So for Ga2GeTe (I-42d), we're looking for the thickness of a film with (110) faces where the band gap comes out at 0.553 eV, within 0.020 eV. The runs are PBEsol, done in the unnamed plane-wave code. We can't pick any setting we like. We can run at 4.2, 8.4, 12.6 and 16.8 Å, and only there.

We start at 4.2 Å. That gives 1.093 eV. The first run used the extreme setting. Its value came out too high. That leaves one direction. We try 8.4 Å and get 0.565 eV. That is within the tolerance. We stop here.